# Choosing among crystals of four elements to match a set formation energy

The question here is which of 11 crystals of four elements has a formation energy of −1.390 eV/atom, to within 0.070 eV/atom. We calculate the formation energy for one candidate at a time with r2SCAN in VASP.

We already have the volumes per atom of all the candidates from earlier work:

| candidate | structure | volume per atom (Å³) |
|---|---|---|
| Ba3HfSn2S9 | Cmmm | 25.30 |
| Sc2ZnGeO6 | P4/mmm | 10.55 |
| Y2Sc2InN5 | R3m | 12.97 |
| Zr3Hf3AlSn | R-3 | 21.42 |
| Ca2ZrHfO6 | R3m | 13.91 |
| SnPbSeS | Pmm2 | 27.57 |
| Ta3BiN4O4 | Cm | 14.21 |
| HgGeSnO | R3m | 23.99 |
| WMoAsP3 | Cm | 15.33 |
| GaIn5SbAs5 | Cm | 28.54 |
| InGe3H3O6 | R3m | 14.27 |

The choice is guided by earlier results for crystals of four elements, in which candidates with a larger volume per atom mostly have a higher formation energy.

The search begins with Zr3Hf3AlSn, giving −0.263 eV/atom.

This is above the target, so we move to a crystal with a smaller volume per atom, namely Ca2ZrHfO6 (13.91 Å³), which gives −3.558 eV/atom.

Too low, then, so we look for a larger volume per atom and pick WMoAsP3 (15.33 Å³). The result is −0.397 eV/atom.

From a straight line through the last two results, the volume per atom we want is about 14.88 Å³. The nearest remaining candidate is InGe3H3O6 (14.27 Å³), giving −1.053 eV/atom.

Since the value is too high, a crystal with a smaller volume per atom comes next. That is Ta3BiN4O4, at 14.21 Å³, and it yields −1.511 eV/atom.

Outcome: no match. The volume per atom being sought should lie between 14.21 Å³ and 14.27 Å³, judging by the results and the rule behind the search, yet no untried candidate has a volume per atom in that interval. The best we managed was −1.511 eV/atom, for Ta3BiN4O4.